For MgAg (CsCl type), which share of Ag replaced by Au gives a density of 7.972 g/cm³, within 0.200 g/cm³? Each run is a PBE calculation in GPAW 26.7.0. Runs can be made only at 0, 25, 50, 75 and 100 %. Settings in between cannot be run.

First run: 75 %, giving 9.121 g/cm³. This is too high. One run does not show the direction. A second run at 25 % gives 6.989 g/cm³. From the last two runs, a straight line puts the target at about 48 %. At 50 % the value is 8.051 g/cm³. The tolerance is met. The search stops here.